The mean nearest-neighbour distance of Bi2TeSe (P3m1) depends on the strain along [1-100] under uniaxial stress. Which strain along [1-100] under uniaxial stress gives 3.004 Å, within 0.002 Å? PET-MAD-S 1.6+D3(BJ) calculations in UPET 0.3.1 are used to find out. Runs are available only at -4.5, -3, -1.5 and 0 %.

The first run is at 0 %. It gives 3.007 Å. So far the value is too high. The search moves to -1.5 % because stretching a crystal usually moves its atoms apart. Result: 2.998 Å. Neither -1.5 % nor 0 % gives a result within the tolerance, though 3.004 Å lies between the two. The best available is 0 %, which gives 3.007 Å. Interpolating linearly gives about -0.5 % for the target.